### Search over biaxial strain in the (100) plane for a target mean nearest-neighbour distance in GaInSbP (Pmm2)

Using PBEsol in VASP 6.6.1, the biaxial strain in the (100) plane is varied until the mean nearest-neighbour distance of GaInSbP (Pmm2) lies within 0.0020 Å of 2.5033 Å. The available settings were limited to -2.4, -1.2, 0, +1.2 and +2.4 %.

Starting at 0 %, the calculation gives 2.5186 Å. With the value too high, the choice of the next setting follows from the fact that stretching a crystal usually moves its atoms apart. It is −2.4 %, with a result of 2.4972 Å. A straight line through the last two runs reaches the target at about −1.7 %. The nearest available setting is −1.2 %, which gives 2.5069 Å. Between −2.4 % and −1.2 %, two neighbouring settings, the result passes through 2.5033 Å, but neither one lies within the tolerance. The nearest result is 2.5069 Å for −1.2 %. A straight line between them would reach the target at roughly −1.6 %.